We wish to know the biaxial strain in the (10-10) plane at which the volume per atom of Cr2O3 (R-3c) comes to 10.13 Å³, give or take 0.02 Å³. Calculations with MACE-MPA-0, carried out in MACE 0.3.16, will settle the question. The settings at which a run can be made are -2, -1, 0, +1 and +2 %, and none besides.

At 0 % the calculation gives 10.25 Å³. It is known that stretching a crystal usually gives it more volume. With the present result too high, that points us towards -1 %, and the calculation there gives 10.14 Å³. We are within the tolerance, so the search is complete.